Finding the share of Pt replaced by Pd that gives CoNiPt2 (Cmmm) a target density

We search for the share of Pt replaced by Pd that brings the density of CoNiPt2 (Cmmm) to 15.21 g/cm³ within 0.30 g/cm³, using PBEsol in VASP. Runs are available at 0, 25, 50, 75 and 100 % and at no other setting.

The first run, at 50 %, gives 13.63 g/cm³. Since the value falls short of the target and one run gives no direction, we add a run at 75 %. It returns 12.25 g/cm³. Drawing a straight line through the last two results places the target near 21 %. We take 25 %, the nearest setting we can use, and obtain 15.00 g/cm³. The value is close enough to the target, so the search concludes after three runs.